The task is to find the share of Br replaced by Cl at which the band gap of BiBr3 (single layer) reaches 4.294 eV, within 0.030 eV. Calculations with HSE06@PBE in GPAW answer it. The structures used here come from an earlier relaxation with r2SCAN. Only 0, 16.7, 50, 83.3 and 100 % can be used. Other settings are not available for runs.

The search starts at 83.3 %. The result is 4.190 eV. The value is below the target. One run does not show which way to go. So a second run is made at 50 %, giving 4.005 eV. Wrong direction. The next run goes to the other side, at 100 %. It gives 4.291 eV. This is within the tolerance. The search ends.